The share of Al replaced by In giving a formation energy of -2.87 eV/atom ± 0.06 eV/atom for Al3GaO6 (R3) is sought. Runs are made with PBEsol in VASP. Only the settings 0, 33.3, 66.7 and 100 % are available for calculation.

At 100 %, -1.72 eV/atom is obtained. Since the first run, at the outermost setting, came out too high, the search is confined to the settings on one side of it. The next run, at 33.3 %, gave -2.43 eV/atom. The last step went the right way but not far enough, so 0 % is tried next. It gives -2.85 eV/atom. This falls within the tolerance, so no further settings were tried.